### How the pressure sets the volume per atom of GaIn3Sb2P2 (Cmm2)

We look for the pressure that brings the volume per atom of GaIn3Sb2P2 (Cmm2) to 26.9 Å³, with a tolerance of 0.1 Å³. The calculations use PBEsol as implemented in the unnamed code. The calculations are limited to a fixed set of settings, namely 0, 1, 2, 3 and 4 GPa.

Our first run is at 0 GPa and gives 28.3 Å³. So far the value is too high. Since pressure lowers the volume per atom, the next run moves to the side that this points to, with 1 GPa, and gives 27.8 Å³.

From a linear estimate based on the last two runs, the target lies at about 2.8 GPa. Running at 3 GPa, the nearest available setting, yields 26.9 Å³. This is close enough to the target of 26.9 Å³, within the tolerance, and the search ends after three runs.